Adjustment of biaxial strain in the (001) plane to reach a set density for Nb2O5 (C2/m)

The aim was to find the biaxial strain in the (001) plane at which the density of Nb2O5 (C2/m) reached 4.23 g/cm³, within 0.01 g/cm³. This was determined by calculations with SevenNet-0 in SevenNet. The runs were restricted to the following settings: -2, -1, 0, +1 and +2 %.

Starting at -1 %, the calculation returned 4.34 g/cm³.

The result up to this point was too high. Because stretching a crystal usually lowers its density, the setting was changed to +1 %. This gave 4.23 g/cm³. This was within the tolerance, and the search ended.